Finding the biaxial strain in the (0001) plane that gives ZrHfN2 (P-6m2) a chosen mean nearest-neighbour distance

This section determines the biaxial strain in the (0001) plane that brings the mean nearest-neighbour distance of ZrHfN2 (P-6m2) to 2.252 Å within 0.002 Å. The calculations use LDA in Quantum ESPRESSO. Our calculations admit no settings other than -1.6, -0.8, 0, +0.8 and +1.6 %.

A first calculation at 0 % returns 2.243 Å.

So far the value is too low. Given that stretching a crystal usually moves its atoms apart, the search turns to +0.8 %, where the calculation yields 2.252 Å.

This lies within the tolerance, and the search ends after two runs.